Finding the strain along [1-100] under uniaxial stress at which GeSn2Te3 (P-3m1) reaches a chosen mean nearest-neighbour distance

Using VASP with PBEsol, several runs were made to find the strain along [1-100] under uniaxial stress at which GeSn2Te3 (P-3m1) has a mean nearest-neighbour distance of 3.0505 Å, allowing a difference of 0.0006 Å. No settings other than -1.2, 0, +1.2 and +2.4 % can be used in the calculations.

The search starts at 0 %, where the result is 3.0585 Å. The current result is too high. From physics it is known that stretching a crystal usually moves its atoms apart. Following this, the next run used -1.2 % and gave 3.0505 Å. This meets the target of 3.0505 Å within the tolerance, and the search ends.